The search covers 10 crystals that contain aluminium, with an estimated Vickers hardness of 1.19 GPa, within 0.20 GPa, as the aim. One candidate at a time is calculated with CHGNet 0.3.0 in the chgnet package. The following table gives, for each candidate, the bulk modulus obtained in earlier calculations.

```
candidate           bulk modulus (GPa)
AlIn3P4 (P-43m)                   42.3
AlN (wurtzite)                   216.5
AlAs (zinc blende)                56.7
AlGaIn2N4 (Pm)                   137.9
AlAs (wurtzite)                   59.3
AlSb (wurtzite)                   48.2
InAlSb2 (P3m1)                    30.3
AlIn3N4 (R3m)                    118.3
GaAlAs2 (P-4m2)                   52.0
GaAlSb2 (P-4m2)                   42.5
```

Since earlier results for crystals that contain aluminium mostly pair a higher bulk modulus with a higher estimated Vickers hardness, the search is steered accordingly. First, AlGaIn2N4 is calculated, giving 6.82 GPa. Since the result is too high, AlIn3P4 is taken next, with its lower bulk modulus of 42.3 GPa. It gives 1.16 GPa. This is the crystal in question, and no further candidates need be examined.